Selecting by band gap among crystals of space group Pmn2_1

In this section I look among 10 crystals of space group Pmn2_1 for one whose band gap is 4.31 eV, to within 0.10 eV. Each candidate was calculated in turn with GLLB-SC, using GPAW. The atomic positions and cell shapes are those obtained by an earlier relaxation with PBEsol.

For each candidate the mean atomic mass is already known. It is listed in the following table.

```json
[
  {"candidate": "SnSiO4", "mean atomic mass (u)": 35},
  {"candidate": "InBAsP", "mean atomic mass (u)": 58},
  {"candidate": "Li3VO4", "mean atomic mass (u)": 17},
  {"candidate": "InHO2", "mean atomic mass (u)": 37},
  {"candidate": "AlHO2", "mean atomic mass (u)": 15},
  {"candidate": "TiGeO4", "mean atomic mass (u)": 31},
  {"candidate": "GaHO2", "mean atomic mass (u)": 26},
  {"candidate": "GaAlN2", "mean atomic mass (u)": 31},
  {"candidate": "HfTiO4", "mean atomic mass (u)": 48},
  {"candidate": "GaAlP2", "mean atomic mass (u)": 40}
]
```

Among crystals of space group Pmn2_1, a higher mean atomic mass has mostly gone together with a smaller band gap in earlier results, and I let this guide my choice. The first candidate is GaHO2, with a band gap of 5.74 eV. Since the value exceeds the target, the next candidate should have a higher mean atomic mass. I chose SnSiO4 (35 u) and obtained 4.28 eV. With this, I have found the crystal sought. The search took two runs.